# Which of the crystals that contain bismuth has the wanted mean nearest-neighbour distance

Calculations with PET-OMat-S in UPET are used to search 11 crystals that contain bismuth. The target is a mean nearest-neighbour distance of 2.3397 Å, with a tolerance of 0.0300 Å. One candidate is calculated at a time. Each candidate is listed with its mean atomic mass, which is known beforehand.

```json
[
  {"candidate": "FeBiAsO", "structure": "P4/nmm", "mean atomic mass (u)": 89},
  {"candidate": "LaBiO3", "structure": "R3c", "mean atomic mass (u)": 79},
  {"candidate": "Li3LaBi2", "structure": "P-3m1", "mean atomic mass (u)": 96},
  {"candidate": "Ca6SnBiN2", "structure": "Fm-3m", "mean atomic mass (u)": 60},
  {"candidate": "MgCuBiBr", "structure": "P4/mmm", "mean atomic mass (u)": 94},
  {"candidate": "Cs3BiSbI9", "structure": "P3m1", "mean atomic mass (u)": 134},
  {"candidate": "Hf3Bi", "structure": "P6_3/mmc", "mean atomic mass (u)": 186},
  {"candidate": "InNi2Bi", "structure": "Pmn2_1", "mean atomic mass (u)": 110},
  {"candidate": "NaBiSe2", "structure": "Fd-3m", "mean atomic mass (u)": 97},
  {"candidate": "ScBiO3", "structure": "R-3c", "mean atomic mass (u)": 60},
  {"candidate": "Cu2BiS3", "structure": "P2_1/c", "mean atomic mass (u)": 72}
]
```

Among crystals that contain bismuth, a higher mean atomic mass mostly goes with a larger mean nearest-neighbour distance. We use this to guide the search.

First, Hf3Bi is calculated. Its mean nearest-neighbour distance is 3.1101 Å. The result lies above the target. We therefore turn to a crystal with a lower mean atomic mass: InNi2Bi, at 110 u. Its value is 2.6332 Å. This is too high. The next candidate should have a lower mean atomic mass. We take LaBiO3, with a mean atomic mass of 79 u. It gives 2.3137 Å. This crystal meets the requirement, and the search ends.